**Which biaxial strain in the (0001) plane brings RbScO2 (P6_3/mmc) to the target mean nearest-neighbour distance?**

At which biaxial strain in the (0001) plane does the mean nearest-neighbour distance of RbScO2 (P6_3/mmc) come to 2.3354 Å, within 0.0030 Å? We answer this with PBE calculations in VASP. We can only run the calculation at -4.5, -3, -1.5 and 0 %.

Our first run is at 0 % and gives 2.3522 Å. So far the result is too high. We know that stretching a crystal usually moves its atoms apart, and that points the search toward -1.5 %. The run with -1.5 % gave 2.3348 Å. That falls within the tolerance, which finishes the search after two runs. Between the runs, an interpolation puts exactly 2.3354 Å at roughly -1.45 %.